Which pressure gives TiNbO4 (P-4m2) the lattice parameter a we want

The target is a lattice parameter a of 3.4488 Å for TiNbO4 (P-4m2), within 0.0010 Å. I varied the pressure and calculated each setting with r2SCAN in the unnamed code. The settings available to me are 0, 1.5, 3 and 6 GPa, and nothing in between.

At 0 GPa, the first result is 3.4612 Å. Right now the value is too high. Since pressure usually shortens the lattice parameters, I moved to 1.5 GPa. The value there is 3.4552 Å. A straight line through the last two runs reaches the target at about 3.1 GPa. The nearest available setting is 3 GPa, which gives 3.4493 Å. This one is within the tolerance. The search is finished.